Here the goal is a volume per atom of 14.010 Å³ for CaGa4O7 (C2/c), to within 0.009 Å³, by adjusting the strain along [001] under uniaxial stress. I did the calculations with PBE in VASP 6.6.1. Keep in mind that I can only compute at -3, -2, -1 and 0 %.

At 0 % the first calculation gives 14.075 Å³. The current value is too high. I went to -1 % because stretching a crystal usually gives it more volume, and that run returned 14.015 Å³. That is within the tolerance, so I stopped there.